**Which biaxial strain in the (001) plane gives SnPb3Te4 (P4/mmm) the wanted minimum direct gap**

At which biaxial strain in the (001) plane does the minimum direct gap of SnPb3Te4 (P4/mmm) reach 0.299 eV, within 0.010 eV? We answer this with AM05 calculations in SIESTA. Only the settings -2.4, -1.2, 0, +1.2 and +2.4 % are available for runs.

The first run, at 0 %, gives 0.372 eV. Since the value is too high and the direction is unknown, we try -2.4 %. This gives 0.186 eV. Fitting a straight line to the last two results puts the target near -0.9 %. The run at -1.2 %, the nearest setting, gives 0.299 eV. This falls within the tolerance. The search is complete after three runs.